We look for the thickness of a film with (11-20) faces at which InBPN (P3m1) has a minimum direct gap of 0.81 eV. A deviation of up to 0.02 eV is accepted. Each run is an HSE03 calculation with the unnamed code. We did not relax the structures again here. They had already been relaxed with PBE. Only the settings 5.1, 6.8, 8.4 and 10.1 Å are available for runs.

Starting point: 8.4 Å. This gives 0.92 eV. This is too high. One run does not show which way to go, so we try 6.8 Å next. It gives 1.02 eV. The direction was wrong. The next run is at 10.1 Å, on the other side, and it gives 0.80 eV. That is close enough to 0.81 eV. We stop after three runs.